We search 12 crystals that contain phosphorus for a bulk modulus of 48.88 GPa within 4.00 GPa, computing one candidate at a time with PET-MAD-S 1.6 in UPET 0.3.1.

The following table shows, for each candidate, the mean nearest-neighbour distance that earlier calculations report.

\begin{tabular}{lrr}
\hline
candidate & structure & mean nearest-neighbour distance (Å) \\
\hline
Y2Hf3PC4 & R3m & 2.3830 \\
Al6SbAs3P2 & P31m & 2.4364 \\
AlIn3SbAsP2 & Ima2 & 2.5122 \\
NaSnP & P6\_3mc & 2.7149 \\
AlGa3Bi2SbP & Cm & 2.5271 \\
Al2In4SbP5 & Cm & 2.4858 \\
Ga6Sb3As2P & Pm & 2.4806 \\
Al6Sb3As2P & Pm & 2.4958 \\
Zn2SnPCl3 & P4/mmm & 2.6336 \\
OsSbP & Pmn2\_1 & 2.4473 \\
Sc3GaP4 & Cm & 2.4713 \\
Al10Sb5As4P & P1 & 2.5049 \\
\hline
\end{tabular}

Earlier results for crystals that contain phosphorus show that a larger mean nearest-neighbour distance mostly goes with a lower bulk modulus. We use this to choose the next candidate. The search begins with AlIn3SbAsP2. The calculation yields a bulk modulus of 58.51 GPa. Since the value exceeds the target, AlGa3Bi2SbP comes next, with a larger mean nearest-neighbour distance of 2.5271 Å. It gives 50.14 GPa. That matches the target of 48.88 GPa, and the search ends after two runs.